We look for the strain along [001] under uniaxial stress that brings the volume per atom of InCuSn2P4 (I-4) to 23.367 Å³, with a tolerance of 0.010 Å³. The calculations use PET-MAD-S 1.6 as implemented in UPET 0.3.1. The choice is restricted to the settings -1.2, 0, +1.2 and +2.4 %, since runs are possible at these values only.

At 0 %, the starting point, the result is 23.441 Å³. So far the value is too high. Since stretching a crystal usually gives it more volume, the next run moves to the side that this points to, with -1.2 %, and gives 23.370 Å³. The result falls within the tolerance, which completes the search in two runs.